We wish to determine the strain along [001] under uniaxial stress that brings the band gap of Al3AsP2 (Imm2) to 2.140 eV, to within 0.004 eV. The calculations are made in GPAW 26.7.0 with HSE06@PBE. It should be mentioned that the crystal structures were taken from an earlier relaxation with PBEsol. In the present case, a calculation can be run at -2.25, -1.5, -0.75 and 0 % only.

We begin at 0 % and obtain 2.151 eV. Since the first run sat at the edge of the available settings and its value was too high, the remaining settings all lie on one side. Of these, -1.5 % is tried next and gives 2.079 eV. The runs at -1.5 % and 0 % lie on either side of the target. We therefore choose -0.75 %, which lies between them, and obtain 2.140 eV. This is within the tolerance of the target, so the search ends here after three runs.